This search looks among 8 crystals that contain aluminium for an effective electron mass of 0.34 mₑ within 0.01 mₑ. Each candidate is calculated in turn with BLYP in VASP 6.6.1. Relaxation of the structures had been done with PBEsol before this step. From earlier calculations, minimum direct gap is already known for each candidate:

| candidate | structure | minimum direct gap (eV) |
|---|---|---|
| Zn2Al3GaO8 | R-3m | 3.825 |
| Zn2Al3InO8 | R-3m | 3.166 |
| AlInCdO4 | R3m | 1.292 |
| Al5Ga2As7 | C2 | 1.475 |
| Al5AsP4 | R3m | 2.441 |
| Y3AlO6 | R3 | 4.932 |
| ScZn2Al3O8 | R-3m | 3.870 |
| AlIn3O6 | R3 | 2.084 |

In earlier results for crystals that contain aluminium, minimum direct gap and effective electron mass mostly rise together: a larger minimum direct gap goes with a larger effective electron mass. This guides the choice.

A first calculation on Zn2Al3InO8 yields 0.32 mₑ. Too low. Next is Zn2Al3GaO8, whose minimum direct gap of 3.825 eV is larger, with a result of 0.34 mₑ. That matches 0.34 mₑ closely enough, so the search stops after two runs.